**Finding the strain along [11-20] under uniaxial stress that gives SiGe (P-6m2) the wanted uniaxial stress**

The question addressed here is at which strain along [11-20] under uniaxial stress the uniaxial stress of SiGe (P-6m2) reaches -1.8 GPa, within 0.2 GPa, and calculations with UPET 0.3.1 at the PET-OMat-S level are used to answer it. Calculations are available only at -1.6, -0.8, +0.8 and +1.6 %, so the answer has to be drawn from these settings.

Starting at +0.8 %, one obtains 0.9 GPa. The result so far was too high, and since more stretching needs more tensile stress, the next run used -0.8 %, which gave -1.1 GPa.

On a linear estimate the target lies at about -1.36 %, and at -1.6 %, the nearest setting available, one obtains -2.2 GPa. The search thus closed without success. Between the adjacent settings -1.6 % and -0.8 % the result passes through the target of -1.8 GPa, yet neither of them lies within the tolerance. The nearer is -1.6 %, which gives -2.2 GPa, and linear interpolation between the two results points to a setting of about -1.31 %.